**Picking one of the films with (11-20) faces by its ionisation energy**

The question was which of 8 films with (11-20) faces had an ionisation energy of 4.46 eV, within 0.03 eV. We calculated the ionisation energy one candidate at a time, with vdW-DF-cx in SIESTA. We did not relax the structures here. That had been done earlier with r2SCAN.

The table shows the band gap of the candidates, as found in earlier calculations.

| candidate | crystal structure | film | band gap (eV) |
|---|---|---|---|
| GaBN2(11-20) | P3m1 | 4.3 Å | 1.5 |
| GaInP2(11-20) | P3m1 | 4.0 Å | 1.9 |
| Al4SbAs2P(11-20) | P3m1 | 8.2 Å | 1.4 |
| InP(11-20) | wurtzite | 8.4 Å | 1.6 |
| Al2GaIn2As5(11-20) | R3m | 4.1 Å | 1.8 |
| SiGeSn(11-20) | P3m1 | 8.3 Å, H-capped | 1.1 |
| ScAl3N4(11-20) | P3m1 | 8.0 Å | 2.5 |
| MgZnSeS(11-20) | R3m | 6.0 Å | 2.8 |

Earlier results for films with (11-20) faces showed a pattern. Those with a larger band gap mostly had a higher ionisation energy. This guided the choice.

GaBN2(11-20) was calculated first. The ionisation energy was 5.18 eV.

That was too high. So a crystal with a smaller band gap came next: SiGeSn(11-20), with 1.1 eV. It gave 4.47 eV.

That result lay within the tolerance. This was the crystal looked for, found after two runs.